**FeNi3 (Cu3Au type): finding the biaxial strain in the (001) plane that gives the wanted density**

The task is to find the biaxial strain in the (001) plane that brings the density of FeNi3 (Cu3Au type) to 9.01 g/cm³, within 0.02 g/cm³. Calculations with r2SCAN in the unnamed code answer it. We restrict the search to -4.5, -3, -1.5 and 0 %, since the setup allows runs at these settings only.

The first run, at -4.5 %, gives 9.29 g/cm³. The result so far is too high. Since stretching a crystal usually lowers its density, the search moves to -1.5 %, which gives 9.00 g/cm³. This falls within the tolerance, which completes the search in two runs.